At which strain along [110] under uniaxial stress does TiO2 (P4_2/mnm) reach a density of 4.14 g/cm³, within 0.01 g/cm³? Runs with MACE-MPA-0 in MACE answer this. We can compute at 0, +1.5, +3 and +4.5 %, and at no setting in between.

The first calculation, at +3 %, returns 4.04 g/cm³. Current result: too low. Because stretching a crystal usually lowers its density, 0 % is the setting to try next. The run gives 4.14 g/cm³. 4.14 g/cm³ at 0 % is within tolerance. Search closed after two runs.